Crystals that contain niobium: selection by density

The search covers 14 crystals that contain niobium and seeks a density of 9.9 g/cm³, within 0.2 g/cm³. Each step is one PBEsol calculation in SIESTA.

Already known for every candidate is its mean atomic mass:

```
candidate           mean atomic mass (u)
AgNbO3 (C2/m)                      49.75
Nb2CO (R-3m)                       53.46
HfNbW2Si4 (Pmm2)                   93.93
Nb3WO8 (Immm)                      49.21
NbV2In (Ama2)                      77.40
HfTiTa4Nb2C8 (P-1)                 77.00
K2TaNbO6 (Pm)                      44.80
HfTiNb2Si4 (Pm)                    65.56
YNbPb2O6 (Fm-3m)                   69.22
NbMoN2 (P4/mmm)                    54.22
Ba2NbSnO6 (Fm-3m)                  58.23
Hf2Nb2N3 (R3m)                     83.54
TaNb (Cmmm)                       136.93
NbPtSi2 (Pmmm)                     86.04
```

Guide: among crystals that contain niobium, earlier results link a higher mean atomic mass with a higher density in most cases. The search starts with Nb3WO8, which gives 7.1 g/cm³. Since the value is too low, the next candidate has a higher mean atomic mass: NbV2In, with 77.40 u. Result: 7.9 g/cm³. The result is below the target. A higher mean atomic mass is needed, so HfNbW2Si4 (93.93 u) comes next and gives 10.0 g/cm³. With this result the target 9.9 g/cm³ is met, and this crystal is the answer.